**Selecting from crystals of space group I4mm that contain oxygen by band gap**

This example searches 10 crystals of space group I4mm that contain oxygen for a band gap of 1.981 eV, within 0.100 eV. Using VASP with r2SCAN+rVV10, we calculate the candidates one by one.

The table below gives the known mean atomic mass of each candidate.

| candidate | mean atomic mass (u) |
|---|---|
| TaSbO5 | 54.67 |
| SrLaAlO4 | 45.36 |
| ZrWO5 | 50.72 |
| Ba2SrCaTi4O12 | 39.29 |
| GeSnO2 | 55.83 |
| CdCuPb2O4 | 81.79 |
| BaSrIrO4 | 68.74 |
| BaSrRhO4 | 55.98 |
| LaAlPbO4 | 62.44 |
| CdGePb2O4 | 82.93 |

In earlier results for crystals of space group I4mm that contain oxygen, the mean atomic mass and the band gap have mostly moved in opposite directions, so that a higher mean atomic mass usually means a smaller band gap. We follow this pattern when choosing the next candidate.

1. For the first candidate, LaAlPbO4, the band gap is 2.760 eV.
2. This is too high, so a crystal with a higher mean atomic mass comes next: CdCuPb2O4, with 81.79 u. It gives 0.000 eV.
3. Joining the last two results with a straight line points to a mean atomic mass near 67.90 u. The closest remaining candidate is BaSrIrO4, at 68.74 u, which yields 0.000 eV.

After three runs, it is worth taking stock. The rule behind the search, together with the values computed so far, places the wanted mean atomic mass between 62.44 u and 68.74 u. None of the candidates left to try has a value in that interval, so the search stops at this point. Of the crystals computed, LaAlPbO4 came closest, at 2.760 eV.